We determine the pressure for which the maximum zone-centre phonon frequency without LO shift of BaSi2 (P6/mmm) equals 449 cm⁻¹ within 1 cm⁻¹, and we do so by running PBEsol calculations in VASP 6.6.1. Only the settings 0, 0.5, 1, 1.5 and 2 GPa are open to us for calculations.

The search starts at 0 GPa, where the result is 433 cm⁻¹. I start at one end of the range, and the result falls short. This leaves settings on one side only. With 0.5 GPa, the value becomes 439 cm⁻¹. We fit a straight line to the last two runs and find the target at roughly 1.33 GPa. Running at 1.5 GPa, the nearest available setting, gives 449 cm⁻¹. The result falls within the tolerance, so no further run is needed.

Here are all the runs described above, listed from first to last:

```
pressure (GPa)  max. phonon at Γ, no LO shift (cm⁻¹)
0                                                433
0.5                                              439
1.5                                              449
```